This entry records a search for the biaxial strain in the (0001) plane at which ZnCuSe2 (R3m) attains a density of 5.269 g/cm³ to within 0.010 g/cm³, using PET-OMat-S in UPET 0.3.1. For this question the available runs cover -2, -1, 0, +1 and +2 % only.

Starting at −1 %, the calculation gives 5.438 g/cm³. Given that stretching a crystal usually lowers its density, a result that is too high calls for a move toward +1 %. The run there gives 5.327 g/cm³. By a linear estimate from the last two runs, the target should lie near +2.0 %. Using the closest available setting, +2 %, gives 5.267 g/cm³. The value is close enough to the target of 5.269 g/cm³, which ends the search after three runs.